The target is a minimum direct gap of 1.41 eV for AlGaInP3 (Imm2), with a tolerance of 0.01 eV. The setting to be varied is the biaxial strain in the (001) plane. All runs use PBEsol in Quantum ESPRESSO. Only the settings 0, +1, +2 and +3 % can be computed. Values between them are not available.

A first calculation at +2 % yields 1.31 eV.

So far the value is too low. To learn which way to go, we calculate at +3 % as well. This gives 1.19 eV.

Drawing a straight line through the last two points, we expect the target near +1.2 %. The run at +1 %, the nearest setting, gives 1.37 eV.

This moved toward the target but stopped short. A run further along, at 0 %, gives 1.42 eV.

That value falls within the tolerance, and the search stops here.

For reference, the runs are listed below in the order in which they were made.

| strain (%) | minimum direct gap (eV) |
|---|---|
| 2 | 1.31 |
| 3 | 1.19 |
| 1 | 1.37 |
| 0 | 1.42 |